## Adjusting the biaxial strain in the (001) plane to reach a required strain normal to the plane of Sr2LaNbO6 (Pmm2)

For Sr2LaNbO6 (Pmm2), the biaxial strain in the (001) plane is sought at which the strain normal to the plane comes to −2.2 % (within 0.4 %). Calculations with PET-OMat-S in UPET 0.3.1 were used for this. Only a fixed set of settings can be used for the runs, namely -3, -1.5, +1.5 and +3 %.

Starting at −1.5 %, the result is 1.6 %. The value so far is too high. Since a crystal that is stretched in a plane usually gets thinner across it, the next run uses +3 %, which gives −4.3 %. The linear estimate based on the last two points is about +1.4 %. Since +1.5 % is the nearest setting that can be used, it was run next and yields −2.0 %. This falls within the tolerance, so the search is complete after three runs.

The runs are summarized in the following table, in chronological order.

```json
[
  {"strain (%)": -1.5, "normal strain (%)": 1.6},
  {"strain (%)": 3, "normal strain (%)": -4.3},
  {"strain (%)": 1.5, "normal strain (%)": -2.0}
]
```